Problem: at which biaxial strain in the (001) plane does the density of Re3B (Cmcm) reach 18.78 g/cm³, within 0.01 g/cm³? Calculations with PET-OMat-S in UPET answer this. Only the following settings are available for calculation: -1.5, -1, -0.5 and 0 %.

Starting at −1 % gives 18.95 g/cm³. The value so far is too high. Since stretching a crystal usually lowers its density, the next run uses 0 %. It gives 18.78 g/cm³. The tolerance is met, so no further run is needed.